Locating, among crystals with the rock-salt structure, a crystal of given band gap

The question here is which of 10 crystals with the rock-salt structure has a band gap of 3.406 eV, to within 0.200 eV. I calculated the band gap of the candidates one after another with G0W0@PBE, using VASP. I took the crystal structures from earlier relaxations performed with PBEsol.

The candidates and their known mean atomic masses are shown in the table below.

<table>
<tr><th>candidate</th><th>mean atomic mass (u)</th></tr>
<tr><td>TlCl</td><td>119.91</td></tr>
<tr><td>NaH</td><td>12.00</td></tr>
<tr><td>KH</td><td>20.05</td></tr>
<tr><td>RbCl</td><td>60.46</td></tr>
<tr><td>NaI</td><td>74.95</td></tr>
<tr><td>KI</td><td>83.00</td></tr>
<tr><td>LiCl</td><td>21.20</td></tr>
<tr><td>CuCl</td><td>49.50</td></tr>
<tr><td>TlI</td><td>165.64</td></tr>
<tr><td>LiF</td><td>12.97</td></tr>
</table>

Within crystals with the rock-salt structure, earlier calculations show that the band gap mostly moves against the mean atomic mass, such that a higher mean atomic mass means a smaller band gap. The search followed this trend.

I started the search with TlI, whose band gap came out as 2.819 eV. The value falls short of the target. I therefore chose a candidate with a lower mean atomic mass, namely TlCl (119.91 u), and obtained 3.457 eV. This crystal is therefore the one I was looking for.